## Search over biaxial strain in the (0001) plane for a chosen mean nearest-neighbour distance of Ca3BBr3N2 (R32)

The question here is which biaxial strain in the (0001) plane brings the mean nearest-neighbour distance of Ca3BBr3N2 (R32) to 2.2266 Å, within 0.0005 Å. I ran r2SCAN in VASP 6.6.1 to find it. The available runs cover 0, +1, +2 and +3 % and nothing in between.

The run at +3 % comes out at 2.2298 Å. At this point the value was too high, and it is known that stretching a crystal usually moves its atoms apart. Following that, I tried +1 %, which gave 2.2235 Å.

From a straight line through the last two runs I expect the target near +2.0 %, so I go to +2 %, the closest available. The result is 2.2266 Å. That is close enough, so no further runs were needed.